Goal: find which of 9 crystals of space group Cm has a band gap of 3.83 eV, within 0.07 eV. Candidates are calculated one at a time with r2SCAN in the unnamed code. Relaxation of the structures was done earlier, with PBE. Known mean atomic masses of the candidates:

| candidate | mean atomic mass (u) |
|---|---|
| YSc2In3N6 | 50.61 |
| AlGa2In3As6 | 80.03 |
| AlGa2In3P6 | 58.06 |
| Na4SiGeO6 | 24.06 |
| AlGa2In3N6 | 49.58 |
| LuZrAu3Pt | 175.36 |
| Al5GaAsP5 | 36.20 |
| TiSiC2 | 24.99 |
| Si2Ge3Sn2C | 65.44 |

Among crystals of space group Cm, a higher mean atomic mass has mostly gone with a smaller band gap in earlier results, and the choice follows this. Starting with YSc2In3N6, we obtain a band gap of 1.87 eV. Below target. The next candidate, Na4SiGeO6, has a lower mean atomic mass of 24.06 u and gives 3.83 eV. Na4SiGeO6 gives 3.83 eV, which meets the target of 3.83 eV. Total: two runs.